Question: at which strain along [001] under uniaxial stress does the minimum direct gap of Hf2GeN4 (I-42d) reach 1.480 eV, within 0.007 eV? We answer it with calculations using LDA in VASP. The available settings are -2.4, -1.2, 0, +1.2 and +2.4 %. There are no runs at any other setting.

Starting point: 0 %, which gives 1.451 eV.

−1.2 % next, since the result is too low and a single run shows no direction. It gives 1.418 eV.

On a straight line through the last two results, the target sits at about +1.1 %. At +1.2 %, the nearest setting, we get 1.482 eV.

That is within the tolerance, so the search stops here.